The aim is to find the pressure that brings the band gap of MoTeSe (P6_3mc) to 0.62 eV, within 0.02 eV. We answer this with MS2 in VASP. A preceding relaxation with rev-vdW-DF2 provides the crystal structures used here. The available settings are limited to 0, 2, 4 and 8 GPa.

A first run at 0 GPa gives a value of 0.74 eV. The result at the extreme setting exceeds the target, which leaves settings on a single side. Of these, 4 GPa is the next to run, and it returns 0.52 eV. From a straight line through the two most recent runs, the target lies at roughly 2.2 GPa. At 2 GPa, the closest available setting, we find 0.61 eV. At 2 GPa, the value of 0.61 eV lies within the tolerance, so the search stops here after three runs.